Here is the search for a maximum zone-centre phonon frequency without LO shift of 561.20 cm⁻¹, within 30.00 cm⁻¹, among 16 crystals of space group R3m. Each candidate was calculated in turn with PET-MAD-S 1.6 in UPET 0.3.1.

For each candidate, the volume per atom is known from previous calculations:

| candidate | volume per atom (Å³) |
|---|---|
| MgCdS2 | 23.995 |
| In2AsN | 21.446 |
| ZrTiCS | 14.141 |
| CdCu4S5 | 18.634 |
| ZnCdAsI | 30.888 |
| Mg2Zn3SeS4 | 21.464 |
| WMoB4 | 9.134 |
| GaAlSb2 | 29.226 |
| Cd2PI | 31.750 |
| Re3WTe4S4 | 21.527 |
| YZrHCl | 19.462 |
| K2Ga3Cd3 | 24.814 |
| InAlSb2 | 32.138 |
| TaSi4Ge4C | 19.290 |
| Si3Ge7 | 21.990 |
| SnPbBiAs | 37.148 |

For crystals of space group R3m, previous results suggest that the volume per atom and the maximum zone-centre phonon frequency without LO shift mostly move in opposite directions. Candidates with a larger volume per atom should therefore have a lower maximum zone-centre phonon frequency without LO shift, and I chose on that basis. Starting with GaAlSb2, I got a maximum zone-centre phonon frequency without LO shift of 317.75 cm⁻¹. The value was below the target. Going to a smaller volume per atom meant Si3Ge7, at 21.990 Å³, which gave 476.79 cm⁻¹. The last two results, joined by a straight line, point to a volume per atom of about 18.150 Å³. Among those left, CdCu4S5 is closest with 18.634 Å³. Its result was 329.85 cm⁻¹. That moved away from the target. So for CdCu4S5 the volume per atom alone doesn't decide it. With the result too low, ZrTiCS came next because of its smaller volume per atom (14.141 Å³). It gave 560.87 cm⁻¹. That matches the target of 561.20 cm⁻¹, so the search among the crystals ended here after four runs.